Goal: a mean nearest-neighbour distance of 3.07 Å for Bi3SbTe6 (single layer), within 0.02 Å, by choosing the share of Bi replaced by Ga. Method: PBE, run in VASP. Only the settings 0, 33.3, 66.7 and 100 % are open to us.

The starting point is 100 %. There the value is 2.69 Å. The first run used an extreme setting. Its value is too low. Only settings on one side remain. The next run uses 66.7 %. It gives 2.79 Å. The direction was correct. The step was too short. At 33.3 %, further along, the value is 2.96 Å. A straight line through the last two runs reaches the target at about 12 %. The nearest available setting is 0 %. It gives 3.08 Å. That result is close enough to the target of 3.07 Å. The search stops here.